Which share of Zn replaced by Mg gives Zn3CdO4 (Amm2) a maximum zone-centre vibration frequency of 588 cm⁻¹, to within 1 cm⁻¹? This is determined by calculations with MACE-MPA-0+D3(BJ) in MACE. The available settings are 0, 33.3, 66.7 and 100 %, and runs at any other setting are not possible.

Starting at 0 % gives 563 cm⁻¹. The value from the first run, taken at a range limit, is under the target. The search continues on the one open side with 66.7 %, which gives 584 cm⁻¹. The direction was right, but the step was too short. Continuing to 100 % gives 587 cm⁻¹. This is within the tolerance, and the search ends after three runs.

For reference, the runs described so far, in the order they were made:

```
share replaced (%)  max. vibration at Γ (cm⁻¹)
0                                          563
66.7                                       584
100                                        587
```